At what biaxial strain in the (001) plane does the band gap of CaS (rock salt) reach 2.832 eV, within 0.005 eV? We answer this with r2SCAN calculations in VASP 6.6.1. The geometries were taken from a preceding relaxation with PBE. Runs are limited to -1.5, -0.75, 0, +0.75 and +1.5 %, and no intermediate settings are available.

A first calculation is made at 0 % and gives 2.818 eV. The value falls short of the target. Since one run alone does not indicate the direction, we try +0.75 % next and obtain 2.835 eV. The target value is thus reached within the tolerance, and the search ends at this point. The interpolated setting for exactly 2.832 eV is about +0.618 %.